Out of 11 crystals of three elements, we look for one with a transverse speed of sound of 2.32 km/s, within 0.10 km/s, and compute the transverse speed of sound one candidate at a time with PET-MAD-S 1.6 in UPET.

The table below collects the mean nearest-neighbour distance of each candidate, as earlier calculations give it.

```
candidate  structure  mean nearest-neighbour distance (Å)
ZnPbS2           R3m                                2.499
Ga2B3N5           Cm                                1.636
Zn4TeS3         P3m1                                2.367
Zn2BeS3         P3m1                                2.214
Sc3In2N5        Immm                                2.252
Zn6Te5S        P-4m2                                2.581
TaV3B4            Cm                                2.036
Ti3TaC4        Pm-3m                                2.188
CdPb3S4        Pm-3m                                2.936
HfMoAs4           Cm                                2.606
In3SbP2         C222                                2.612
```

We lean on a trend from earlier results. In crystals of three elements, the ones with a larger mean nearest-neighbour distance mostly show a lower transverse speed of sound, and that tells us where to look. We begin with TaV3B4 and get 5.15 km/s. That is too high, so we pick a crystal with a larger mean nearest-neighbour distance: In3SbP2, at 2.612 Å, which gives 2.27 km/s. That is the one we want, so we stop the search after two runs.